Which of 14 crystals that contain gallium has a band gap of 0.9 eV, within 0.1 eV? The band gap is calculated for one candidate at a time with PBE+D3(BJ) in CP2K. Before these calculations, the structures were relaxed with PBEsol.

For all candidates the mean atomic mass is available in advance:

```
candidate          mean atomic mass (u)
GaAlSb2 (Cm)                      85.06
AlGa4SbAs4 (Cm)                   72.73
AlGa4SbAs3P (Cm)                  68.34
AlGa2P3 (I-4m2)                   43.23
Al6GaInAs8 (P1)                   59.11
GaB3SbAs3 (R3m)                   56.08
Ga3AlAs4 (Pm)                     66.98
Ga2In2Sb3P (P3m1)                 95.67
Al3GaO6 (R3)                      24.67
GaAsO4 (P3_121)                   34.77
Al2GaInN4 (Cm)                    36.82
Ga4InAs5 (I-4)                    76.83
Ga2PN (P-4m2)                     46.11
GaAlAs2 (F-43m)                   61.64
```

Earlier results for crystals that contain gallium show that those with a higher mean atomic mass mostly have a smaller band gap. This guides the choice of candidate. The first calculation, for Ga2In2Sb3P, yields 0.0 eV. With the result below the target, GaAlSb2 follows, having a mean atomic mass of 85.06 u, which is lower. Its result is 0.6 eV. The straight line through the two most recent results meets the target at a mean atomic mass of about 79.75 u. Nearest of the rest is Ga4InAs5, at 76.83 u, with a result of 0.2 eV. Ga4InAs5 does not follow the expected tendency: its result moves away from the target, so factors other than the mean atomic mass play a part. With the result below the target, Ga3AlAs4 follows, having a mean atomic mass of 66.98 u, which is lower. Its result is 0.6 eV. A linear estimate from the last two results places the target near a mean atomic mass of 59.59 u. The closest remaining candidate is Al6GaInAs8, at 59.11 u, which yields 1.3 eV. Drawing a straight line through the two latest results gives a mean atomic mass of roughly 63.61 u. GaAlAs2, with 61.64 u, is nearest among those remaining and returns 0.8 eV. That result is within the tolerance, and this crystal is therefore the one sought.